We want a crystal among 10 crystals that contain vanadium whose bulk modulus is 262 GPa to within 4 GPa. Each candidate is calculated separately with PET-MAD-S 1.6 in UPET.

From earlier calculations, the candidates have the following formation energies:

```
candidate	formation energy (eV/atom)
NbV3N5 (Cm)	-1.1652
V3ZnCu3Pd (P4mm)	-0.0430
Ti2VCN2 (P3m1)	-1.4947
VAlN (P4/nmm)	-0.7003
TaNbVN3 (P-6)	-1.2082
VW3Si6Ge2 (Cm)	-0.2190
ThVB4 (Cmmm)	-0.7207
Ta2NbV3N6 (P31m)	-1.0040
NbVC2 (P4/mmm)	-0.5747
VZn2Al (P4/mmm)	-0.1902
```

Earlier results for crystals that contain vanadium show that those with a higher formation energy mostly have a lower bulk modulus. This guides the choice. For NbVC2, the first candidate, the calculated bulk modulus is 253 GPa. The value is too low. Moving to a lower formation energy, we take VAlN, whose formation energy is -0.7003 eV/atom, and obtain 170 GPa. Contrary to what its formation energy suggests, the value for VAlN moved away from the target. Factors other than the formation energy matter, and the search goes on. Since the value falls short of the target, we pick TaNbVN3, with a lower formation energy of -1.2082 eV/atom. Its result is 263 GPa. That matches the target of 262 GPa, and the search among the crystals stops here.